The question for Li7AuO4 (R-3m) is this: at which pressure does its band gap come to 3.010 eV, within 0.020 eV? Calculations with PBE in VASP 6.6.1 will tell us. The only settings at which we can run the calculation are 0, 4, 8 and 16 GPa.

Our first run is made at 0 GPa and returns 2.587 eV. The first run was made at one end of the range of settings, and its value came out too low. Only settings on one side of it are left to try, so we turn next to 4 GPa, which gives 2.732 eV. A straight line through the last two runs reaches the target at about 11.7 GPa. The nearest available setting is 8 GPa, which gives 2.845 eV. A linear estimate from the last two runs places the target near 13.8 GPa. The nearest setting we can use is 16 GPa, and there the calculation gives 2.996 eV. That falls within the tolerance, so no further runs are needed, and the search is complete after four runs.